A target elastic constant C33 among crystals of space group P-3m1 that contain nitrogen

Which of 11 crystals of space group P-3m1 that contain nitrogen has an elastic constant C33 of 695.03 GPa, within 20.00 GPa? We calculate elastic constant C33 for one candidate at a time, at the SevenNet-0 level with SevenNet. For each candidate, the formation energy from earlier calculations is shown below.

```
candidate  formation energy (eV/atom)
Cr2MoN3                       −0.4306
Hf2SeN2                       −1.7131
HfWN2                         −0.8686
Hf2TeN2                       −1.4658
Hf2SN2                        −1.8053
Hf2CN4                        −1.2007
ZrWN2                         −0.8245
Ti3CN2                        −1.5183
TaMoN2                        −0.6776
ZrAlMo4N6                     −0.6514
WMoN2                         −0.3651
```

For crystals of space group P-3m1 that contain nitrogen, earlier results show that a higher formation energy mostly goes with a higher elastic constant C33. This trend guides the choice of the next candidate. We begin with Hf2SN2, obtaining 226.93 GPa. Next is ZrWN2, whose formation energy of −0.8245 eV/atom is higher. Its result is 691.61 GPa. This crystal is the one sought, and the search ends after two runs.